The task is to pick out, among 13 crystals with the rock-salt structure, one with a shear modulus of 36.25 GPa, within 1.00 GPa. Each candidate is calculated in turn with r2SCAN+D3(BJ) in GPAW 26.7.0.

Previous calculations supply the starting point here, namely the volume per atom of each candidate:

```
candidate  volume per atom (Å³)
KH                       21.547
CsCl                     41.794
RbCl                     35.118
SrTe                     37.011
CdS                      19.899
NaH                      13.365
AgCl                     20.830
CdSe                     22.479
NaF                      12.004
ZnSe                     18.418
CuTe                     19.884
HgTe                     27.764
KCl                      29.907
```

Among crystals with the rock-salt structure, the volume per atom and the shear modulus tend to move in opposite directions in earlier results, so a larger volume per atom points to a lower shear modulus. This helps decide where to look. First in line is KCl, with a calculated shear modulus of 11.14 GPa. Being too low, the result points towards a smaller volume per atom, so NaH is tried next. Its volume per atom is 13.365 Å³, and it yields 23.54 GPa. The result falls short, which calls for a crystal with a smaller volume per atom. The choice falls on NaF, at 12.004 Å³, and the calculation gives 36.71 GPa. That is within the tolerance, so this crystal is the one the search was looking for, found after three runs.